We determine at what biaxial strain in the (001) plane the band gap of WMoO6 (P4cc) comes to 0.65 eV within a tolerance of 0.01 eV. The calculations are carried out with PBEsol in Quantum ESPRESSO. The setup permits computations at -1, -0.5, 0, +0.5 and +1 %, and no further settings are included in the series.

We begin at 0 %, where the calculation yields 0.81 eV. This value is too high, and since a single run does not show which way to go, a second run is made at +1 %. It gives 0.65 eV. That is close enough to the target, so the search stops at this point, having taken two runs.